### Minimum direct gap of crystals that contain hydrogen and selection of a candidate

This search concerns 10 crystals that contain hydrogen, of which one with a minimum direct gap within 0.100 eV of 2.771 eV is to be found. Each candidate is evaluated separately in ABINIT with PBE. The table below lists the volume per atom of the candidates, as determined in earlier calculations.

| candidate | volume per atom (Å³) |
|---|---|
| HgHF (half-Heusler) | 13.941 |
| LiHS (Pmc2_1) | 16.012 |
| Li4H3BrO3 (P2_1/m) | 12.509 |
| CaHF (half-Heusler) | 13.640 |
| Mg3BiH3 (Pm-3m) | 21.742 |
| Mg3SbH3 (Pm-3m) | 20.665 |
| NaH (rock salt) | 14.311 |
| NaAlH4 (I4_1/a) | 11.706 |
| MgH2 (Pnma) | 8.330 |
| LiHS (Pcca) | 16.014 |

The choice of candidates is guided by earlier results for crystals that contain hydrogen, in which a larger volume per atom mostly goes with a smaller minimum direct gap.

A first calculation for NaAlH4 gave a minimum direct gap of 4.685 eV. As the last result is too high, LiHS (Pcca), with a larger volume per atom (16.014 Å³), was calculated next and gave 3.451 eV. To bring the value down, the search moved to a larger volume per atom: Mg3SbH3, with 20.665 Å³, gave 1.523 eV. The search was ended without a match. On the basis of the results so far and the rule that guided the search, the wanted crystal is expected to have a volume per atom between 16.014 Å³ and 20.665 Å³, but none of the untried candidates falls in that range. The closest result was obtained for LiHS (Pcca), at 3.451 eV.